**Finding the share of S replaced by Te at which GeS (single layer) reaches a given ionisation energy**

We want to find the share of S replaced by Te that brings the ionisation energy of GeS (single layer) to 5.98 eV, with a tolerance of 0.06 eV, using PBE0@PBE calculations in GPAW. We start from structures that had already been relaxed with PBE. Only the settings 0, 25, 50, 75 and 100 % are open to calculation, so the search proceeds over this list alone.

A first calculation at 50 % yields 4.86 eV. We are below the target and do not yet know the direction to move in, so we calculate at 75 % as well and get 4.84 eV. That step made things worse, so the next setting, 0 %, lies on the other side. It gives 5.94 eV. This falls within the tolerance, and with it the search ends after three runs in all.

The following table brings the runs together in the order in which they were made, so the steps of the exercise can be followed at a glance.

| share replaced (%) | ionisation energy (eV) |
|---|---|
| 50 | 4.86 |
| 75 | 4.84 |
| 0 | 5.94 |